This entry seeks a crystal with a minimum direct gap of 2.559 eV, within 0.090 eV, among 12 crystals that contain titanium. Each candidate is calculated in turn with r2SCAN, using VASP 6.6.1.

Values of the mean nearest-neighbour distance from earlier calculations are given for each candidate in the table below.

```
candidate     structure  mean nearest-neighbour distance (Å)
BaTiF6             R-3m                               1.9886
TiNF       half-Heusler                               2.1214
Zr2HfTiO8            P2                               2.0071
ZrTiPb2O6          Pmm2                               2.0393
ZrTiSn2O6           R3m                               2.0041
CaTiSO2          P4/mmm                               2.2016
BaTi2SnO6        P4/mmm                               2.1304
HfTiO4            I-4m2                               1.9832
SrTiO3             I4/m                               1.9431
TiSnCl6           Fm-3m                               2.4041
ZrHfTiO6           Imm2                               2.1220
Hf3TiO8           I-42m                               1.9702
```

Among crystals that contain titanium, a larger mean nearest-neighbour distance has mostly gone with a smaller minimum direct gap in earlier results, and the choice is guided by this. CaTiSO2 is taken first. Its minimum direct gap is 1.621 eV. The value lies below the target, so TiNF, whose mean nearest-neighbour distance of 2.1214 Å is smaller, is calculated next, giving 2.612 eV. That result is within the tolerance, and this crystal is therefore the one sought.